### Tuning the band gap of Al2O3 (R-3c) by biaxial strain in the (0001) plane

This section determines the biaxial strain in the (0001) plane for which the band gap of Al2O3 (R-3c) is 6.03 eV within 0.04 eV. All runs use PBE+D3 in SIESTA. The calculations used crystal structures relaxed with PBE. Runs are available at -1.6, -0.8, 0, +0.8 and +1.6 % and at no intermediate or further settings.

The first run, at 0 %, gives 5.84 eV. The result is too low. A second run at -0.8 % is needed to see the direction of the change and gives 6.00 eV. This meets the target within the tolerance. The search stops here, with two runs made in total.